# Sifting through crystals of space group P3m1 that contain antimony in pursuit of a given Debye temperature

We look for a crystal with a Debye temperature of 241.1 K, within 5.0 K, among 15 crystals of space group P3m1 that contain antimony, calculating one candidate after another with LDA in CP2K.

Here are the candidates alongside their mean nearest-neighbour distance, as found in earlier calculations.

| candidate | mean nearest-neighbour distance (Å) |
|---|---|
| AlInSbAs | 2.54 |
| InSbAsN | 2.33 |
| GaIn2SbP2 | 2.48 |
| Al2GaSb3 | 2.63 |
| Ga3SbP2 | 2.38 |
| AlGa2SbAs2 | 2.46 |
| AlIn2Sb3 | 2.71 |
| Al3Sb2As | 2.54 |
| AlGa2SbP2 | 2.38 |
| GaIn2Sb3 | 2.71 |
| InAlSb2 | 2.68 |
| B3SbAsP | 2.02 |
| Al3SbAs2 | 2.47 |
| In3SbP2 | 2.57 |
| AlIn2Sb2As | 2.62 |

For crystals of space group P3m1 that contain antimony, past results indicate that the mean nearest-neighbour distance and the Debye temperature tend to move in opposite directions. A larger mean nearest-neighbour distance therefore points to a lower Debye temperature, which informs the next choice. We start with AlGa2SbP2, which gives 364.4 K. To bring the value down, the next choice has a larger mean nearest-neighbour distance: In3SbP2, at 2.57 Å, giving 250.1 K. The last result is too high. Going to a larger mean nearest-neighbour distance means AlIn2Sb2As, with 2.62 Å, and its result is 237.2 K. With that result, the search has found its crystal, after three runs.